Matching a required Young's modulus within a set of crystals that contain tin

We now seek, among 10 crystals that contain tin, a crystal with a Young's modulus of 40.1 GPa, allowing 5.0 GPa. The Young's modulus is obtained with MACE-MPA-0 in MACE for one candidate after another. The table below lists the volume per atom of each candidate, as known from earlier calculations.

| candidate | volume per atom (Å³) |
|---|---|
| CdSnAs2 (P-4m2) | 29.59 |
| HfGe2SnO8 (C222) | 12.63 |
| Ge2SnPb (P-4m2) | 30.34 |
| Hf2SiSnO8 (I-4m2) | 12.28 |
| BaSr2Ti2SnO9 (P3m1) | 13.00 |
| NaTiSnBiO6 (R3) | 12.70 |
| NiCu4AgSn2 (Amm2) | 15.02 |
| Co2AgSn (Pmm2) | 15.05 |
| Au3Pd5Sn8 (Pm) | 21.88 |
| MgCdSi4Sn2O12 (C2) | 12.72 |

Among crystals that contain tin, a larger volume per atom has mostly gone together with a lower Young's modulus in earlier results, and the search makes use of this.

Starting with BaSr2Ti2SnO9, we find a Young's modulus of 238.2 GPa.

Too high. Following the rule of thumb, we choose Ge2SnPb, whose volume per atom of 30.34 Å³ is larger, and find 39.1 GPa.

The result meets the target of 40.1 GPa within the tolerance, and this crystal is the one sought.